### Worked problem: a target elastic constant C11 among crystals of space group P6/mmm

Problem: which of 13 crystals of space group P6/mmm has an elastic constant C11 of 125 GPa, within 20 GPa? The elastic constant C11 is calculated with PBE in CP2K, one candidate at a time.

The mean nearest-neighbour distance of each candidate is known from earlier calculations:

| candidate | mean nearest-neighbour distance (Å) |
|---|---|
| TaB2 | 2.001 |
| SrSi2 | 2.705 |
| CaSi2 | 2.622 |
| BaSi2 | 2.771 |
| WS3 | 2.342 |
| WSe3 | 2.481 |
| Li3P | 2.450 |
| Li3N | 2.021 |
| Li3As | 2.534 |
| HfB2 | 2.045 |
| Li2Ag | 2.668 |
| YB2 | 2.175 |
| WO3 | 1.906 |

Earlier results for crystals of space group P6/mmm show that those with a larger mean nearest-neighbour distance mostly have a lower elastic constant C11. This guides the choice of the next candidate.

For SrSi2, the first candidate, the calculation gives 44 GPa.

That is too low, so a crystal with a smaller mean nearest-neighbour distance comes next: CaSi2, with a mean nearest-neighbour distance of 2.622 Å. It gives 58 GPa.

Next comes YB2, whose mean nearest-neighbour distance of 2.175 Å is nearest to 2.225 Å, where a straight line through the last two results reaches the target. It gives 363 GPa.

From the last two results, a linear estimate points to a mean nearest-neighbour distance of about 2.524 Å. Of the remaining crystals, Li3As, at 2.534 Å, is nearest. It gives 69 GPa.

A straight line through the last two results puts the target at a mean nearest-neighbour distance of about 2.466 Å. Of the crystals left, WSe3 comes nearest (2.481 Å) and gives 118 GPa.

Result: WSe3 has the sought value, 118 GPa, found after five runs.